Adjusting thickness of a film with (111) faces to reach a chosen mean nearest-neighbour distance for YB6 (Pm-3m)

This search looks for the thickness of a film with (111) faces giving YB6 (Pm-3m) a mean nearest-neighbour distance of 1.7748 Å, with a tolerance of 0.0006 Å. Each run is an LDA calculation in the unnamed code. Only 4.7, 7, 9.3 and 11.7 Å are on offer as run settings.

A first calculation at 4.7 Å comes out at 1.7704 Å.

Value too low on the first run, at the limit of the range. With only one side left to try, 7 Å is the obvious next step. It returns 1.7751 Å. That is near enough to 1.7748 Å. Search finished after two runs.